Calculations with r2SCAN, performed in VASP 6.6.1, are used to locate the share of Te replaced by S at which HgTe (zinc blende) has a volume per atom of 28.64 Å³, within 0.50 Å³. Calculations are available only at the following settings: 0, 25, 50, 75 and 100 %.

The search begins at 0 %, where the result is 35.59 Å³. Since the first run already used an extreme setting and its result came out too high, there was no choice about the direction of the next step. That step was 50 %, with a result of 30.70 Å³. The two latest results, joined by a straight line, suggest about 71 %. At 75 %, the closest available value, the calculation gives 28.39 Å³. This meets the target within the tolerance, and three runs were needed in all.